Here's a search for the strain along [100] under uniaxial stress at which FeCoB2 (P2_1/m) has a volume per atom of 7.879 Å³ (tolerance 0.005 Å³). All runs are PET-OMat-S, done in UPET 0.3.1. Runs are limited to 0, +1, +2 and +3 %, and no other settings are available.

At 0 %, the first calculation comes out at 7.845 Å³.

The current value is too low, and stretching a crystal usually gives it more volume. That makes +1 % the sensible next step. It gave 7.879 Å³. This one is inside the tolerance, which ends the search.